Question: which share of Cu replaced by Al gives Cu (fcc) a volume per atom of 16.220 Å³, within 0.200 Å³? It is answered by runs with PBEsol in VASP 6.6.1. Only the following settings are available: 0, 25, 50, 75 and 100 %.

At 50 %, the first run gives 13.035 Å³. Too low so far. A second run at 25 %, needed to see the direction, gives 12.022 Å³. The last step went the wrong way, so the next run is at 75 %, on the other side. It gives 14.775 Å³. The value moved toward the target without reaching it. Going further, to 100 %, gives 16.213 Å³. The search therefore ends here, after four runs, with a result close enough to 16.220 Å³.